Take SbI3 (R-3). Which biaxial strain in the (0001) plane gives it an electronic permittivity of 7.37, to within 0.02? We'll find out by running PBE+D3(BJ) in VASP 6.6.1. Runs are possible at 0, +1, +2 and +3 %. That's the full list.

The first run is at 0 %, and it gives 7.60.

The first run used the extreme setting. Its value came out too high. That leaves one direction. We try +2 % and get 7.37. That is close enough to 7.37. The search is done after two runs.